The search covers 13 crystals that contain yttrium, and ends when a candidate with a mean nearest-neighbour distance of 2.095 Å, within 0.030 Å, is found. Each PBEsol calculation is done in VASP 6.6.1. The mean atomic mass of each candidate is already known and is listed below.

```
candidate    structure  mean atomic mass (u)
YGaO3             C2/m                  41.3
YGaIn2N4            Pm                  55.5
YInPb2Se5       Cmc2_1                 112.6
Y2O3            P2_1/m                  45.2
YIn4Sb3N8         P3m1                  64.1
YCrO3             Pnma                  37.8
YIn7N8          P4/mmm                  62.8
YAl4N5            R-3m                  26.7
YGaCu2O4          Imm2                  43.7
Y2AlN3            Immm                  41.1
YMg2       cubic Laves                  45.8
Y5GaN6           P-6m2                  49.9
Li4YTaO6            C2                  32.8
```

Earlier results for crystals that contain yttrium show that those with a higher mean atomic mass mostly have a larger mean nearest-neighbour distance, which guides the choice of candidate.

First, YIn4Sb3N8 is calculated: 2.177 Å. As the result is too high, the search moves to a lower mean atomic mass, choosing YGaIn2N4 (55.5 u). This gives 2.066 Å. The search is complete after two runs, as this is the crystal sought.